At which biaxial strain in the (001) plane does the mean nearest-neighbour distance of Nb2MoSi6 (C222) come to 2.5805 Å, within 0.0009 Å? The question is addressed by calculations with MACE-MPA-0, carried out in MACE. Calculations are available only at -2.25, -1.5, -0.75 and 0 %, so the question can be answered only for these settings.

Starting at 0 %, the calculation returns 2.5707 Å.
Because the opening run at the extreme end of the range already produced a value below the target, the search could move in one direction only. At -1.5 % the result was 2.5786 Å.
The direction of the last step was correct, but the target was not reached. Continuing to -2.25 % gives 2.5830 Å.
The target 2.5805 Å falls between the results for -2.25 % and -1.5 %, which are adjacent settings. Both miss the tolerance. Closest: -1.5 %, at 2.5786 Å. A straight line between the two results crosses the target near -1.82 %.